Which of 15 crystals that contain titanium has a formation energy of -0.4245 eV/atom, within 0.1000 eV/atom? We calculated the formation energy one candidate at a time with PBEsol in VASP. From earlier calculations, the candidates have the following values of mean nearest-neighbour distance.

```
candidate   structure  mean nearest-neighbour distance (Å)
Ti2O        CdI2 type                                2.112
Hf4Ti4CN7        Amm2                                2.153
ZrTi5N6          C2/m                                2.085
TiCu        CsCl type                                2.634
Ti2MnFe        P4/mmm                                2.535
TiVCrN3         P-3m1                                2.051
ErTiC4           Pmmm                                1.838
ZrTiCoNiO6         R3                                1.970
TiNiSi           Pnma                                2.375
Ti4AsC          I-4m2                                2.164
TiSnO4           Cmmm                                1.980
Ti2TaIrO8        Pmmm                                1.970
Ti3P2N2        P2_1/m                                2.032
CaTi2PbO6        Pmm2                                1.965
TiTa3N2          P3m1                                2.136
```

In earlier results for crystals that contain titanium, the formation energy was mostly higher where the mean nearest-neighbour distance was larger. The search uses this as a guide.

Starting with Hf4Ti4CN7, we obtain -1.8457 eV/atom. Since the result is too low, we chose Ti2MnFe, whose mean nearest-neighbour distance is larger at 2.535 Å, and obtained -0.3935 eV/atom. That is close enough to the target, -0.4245 eV/atom, and the search ends with this crystal after two runs.